The task is to find, among 12 sheets that contain hafnium, a crystal whose energy above the bulk is 0.228 J/m² to within 0.003 J/m². The energy above the bulk is computed with PET-MAD-S 1.6+D3(BJ) in UPET, one crystal after another.

Previous calculations have already given the layer spacing of all candidates, summarised below.

```json
[
  {"candidate": "ZrHfS4", "form": "2 layers", "layer spacing (Å)": 5.81},
  {"candidate": "Hf2Se3S3", "form": "3 layers", "layer spacing (Å)": 9.10},
  {"candidate": "HfSe2", "form": "2 layers", "layer spacing (Å)": 6.22},
  {"candidate": "ZrHfN2Cl2", "form": "2 layers", "layer spacing (Å)": 9.27},
  {"candidate": "ZrHfTiS6", "form": "2 layers", "layer spacing (Å)": 5.77},
  {"candidate": "Hf2TiSnS8", "form": "2 layers", "layer spacing (Å)": 5.84},
  {"candidate": "ZrHf3Se4S4", "form": "2 layers", "layer spacing (Å)": 6.06},
  {"candidate": "ZrHf3Se7S", "form": "2 layers", "layer spacing (Å)": 6.18},
  {"candidate": "Hf2TiS6", "form": "2 layers", "layer spacing (Å)": 5.80},
  {"candidate": "ZrHfSe4", "form": "2 layers", "layer spacing (Å)": 6.17},
  {"candidate": "HfSnS4", "form": "2 layers", "layer spacing (Å)": 5.90},
  {"candidate": "HfSeS", "form": "5 layers", "layer spacing (Å)": 6.00}
]
```

Previous results for sheets that contain hafnium indicate that the energy above the bulk is mostly lower when the layer spacing is larger. That helps us choose among the candidates.

Our first candidate, HfSeS, gives 0.352 J/m². The value exceeds the target. Next is ZrHfN2Cl2, with a larger layer spacing, namely 9.27 Å. The calculation gives 0.227 J/m². We have found the crystal we were looking for, after two runs.